Target: a shear modulus of 30.2 GPa, within 4.0 GPa, among 12 crystals that contain gallium. Each candidate is calculated separately with SevenNet-l3i5 in SevenNet 0.13.0. Earlier calculations give the mean nearest-neighbour distance of every candidate, listed below.

| candidate | structure | mean nearest-neighbour distance (Å) |
|---|---|---|
| Ga2SbP | P-4m2 | 2.4843 |
| YSc4GaN6 | C2 | 2.2203 |
| ScAlGaN3 | Cmmm | 2.0739 |
| Al3Ga5Te2Se2S4 | P1 | 2.3790 |
| ScGa2InO6 | P-3m1 | 2.0013 |
| ScAl2GaO6 | R32 | 1.9316 |
| Ga5InSb3As3 | Cm | 2.5610 |
| GdGa2InO6 | Cm | 1.9719 |
| LuGaIn2O6 | R3 | 2.0787 |
| GaCoCuSb | Pmc2_1 | 2.4661 |
| Sc2GaInN4 | Cmmm | 2.2234 |
| ScGaN2 | P4/mmm | 2.2130 |

The choice leans on earlier results for crystals that contain gallium, where a larger mean nearest-neighbour distance has mostly meant a lower shear modulus. Ga5InSb3As3 goes first and comes out at 21.8 GPa. Too low. Going to a smaller mean nearest-neighbour distance, I picked Ga2SbP (2.4843 Å), which gives 30.2 GPa. This result fits, so this crystal is the answer and the search ends.